Maximum zone-centre phonon frequency without LO shift of crystals that contain gallium: search for a target value

Among 13 crystals that contain gallium, one with a maximum zone-centre phonon frequency without LO shift of 548 cm⁻¹, within 6 cm⁻¹, was sought. Each candidate was calculated in turn with GFN1-xTB in tblite.

Values of the volume per atom from earlier calculations are given below for all candidates.

| candidate | structure | volume per atom (Å³) |
|---|---|---|
| Ga3In2As5 | R3m | 24.84 |
| Al6GaP7 | R3m | 21.58 |
| AlGa4As5 | R3m | 23.56 |
| Ga5SbAs4 | I-4m2 | 25.05 |
| Al3Ga2As5 | R3m | 22.60 |
| GaAl3As4 | Amm2 | 22.24 |
| AlGaIn6P8 | Pm | 25.23 |
| Ga3As2P | Cm | 23.44 |
| Al3GaInP5 | Imm2 | 22.53 |
| AlGa3InP5 | R3m | 22.79 |
| AlGa5As5P | Pm | 23.41 |
| Ga2InSbN4 | P-42m | 14.12 |
| AlGa7Sb2As6 | Pm | 24.90 |

Among crystals that contain gallium, earlier results had shown that the maximum zone-centre phonon frequency without LO shift was mostly lower where the volume per atom was larger. The candidates were picked with this in mind.

The calculation for AlGa5As5P, taken first, gave 364 cm⁻¹. The result was too low. Next came Ga2InSbN4, with a smaller volume per atom of 14.12 Å³, which gave 549 cm⁻¹. This was the crystal that was sought, and the search stopped after two runs.